**Biaxial strain in the (001) plane needed for the target maximum zone-centre phonon frequency without LO shift of GaAs (zinc blende)**

This report tracks a search for the biaxial strain in the (001) plane that brings the maximum zone-centre phonon frequency without LO shift of GaAs (zinc blende) to 270.8 cm⁻¹ within 0.9 cm⁻¹, using r2SCAN in the unnamed plane-wave code. The available settings are limited to -1.5, 0, +1.5 and +3 %.

The first run, at 0 %, gives 265.1 cm⁻¹. The value is too low, but a single run cannot tell which way to move. At +3 % we get 253.8 cm⁻¹.

A straight line through the last two runs reaches the target at about −1.5 %. The nearest available setting, −1.5 %, gives 271.2 cm⁻¹. The target, 270.8 cm⁻¹, is met within tolerance. Search complete.